## Which of the silicon-doped crystals that contain nitrogen has the maximum gap near the Fermi level I need

I looked for a crystal among 13 silicon-doped crystals that contain nitrogen with a maximum gap near the Fermi level of 1.29 eV, give or take 0.10 eV. Each candidate was calculated in turn with PBE in VASP 6.6.1. The distance to the site's neighbours of each candidate is already known from earlier calculations, and I list it in the table below.

```
candidate	crystal structure	defect	mean distance to neighbours (Å)
Ge3N4	P6_3/m	Si-doped, cell of 28 atoms	1.760
ScAl3N4	Pm-3m	Si-doped, cell of 32 atoms	2.508
Al3GaIn2N6	P31m	Si-doped, cell of 36 atoms	1.828
ScAlN2	R-3m	Si-doped, cell of 32 atoms	2.013
AlN	wurtzite	Si-doped, cell of 48 atoms	1.795
Al2Ga2P3N	C2	Si-doped, cell of 32 atoms	2.376
AlGa4B3N8	Pmm2	Si-doped, cell of 32 atoms	1.759
BN	zinc blende	Si-doped, cell of 54 atoms	1.700
Ga6AsN5	P31m	Si-doped, cell of 36 atoms	1.816
Sc3GaN4	Pmm2	Si-doped, cell of 32 atoms	2.008
InAlN2	P3m1	Si-doped, cell of 36 atoms	1.794
Hf3N4	I-43d	Si-doped, cell of 28 atoms	2.531
YAl4GaN6	Cm	Si-doped, cell of 24 atoms	1.834
```

I chose the next candidate using a trend from earlier results for silicon-doped crystals that contain nitrogen: where the distance to the site's neighbours is larger, the maximum gap near the Fermi level is mostly smaller.

The search starts at Si-doped Ge3N4, whose maximum gap near the Fermi level is 2.08 eV. That is too high, so next is a crystal with a larger distance to the site's neighbours: Si-doped Sc3GaN4, with 2.008 Å. It gives 1.24 eV. This crystal fits the target within the tolerance, and I stopped the search after two runs.